For GaInGe2Te5 (P3m1), we search for the biaxial strain in the (0001) plane that gives a density of 6.209 g/cm³ within 0.005 g/cm³, using rev-vdW-DF2 in VASP 6.6.1. Runs exist only at the following settings: 0, +0.75, +1.5 and +2.25 %.

The first run, at 0 %, gives 6.309 g/cm³. The current value is too high, and stretching a crystal usually lowers its density. The search therefore continues with +0.75 %, where it finds 6.272 g/cm³.

A straight line through the last two runs reaches the target at about +2.03 %. The nearest available setting is +2.25 %, which gives 6.212 g/cm³. This lies within the tolerance, so the search stops.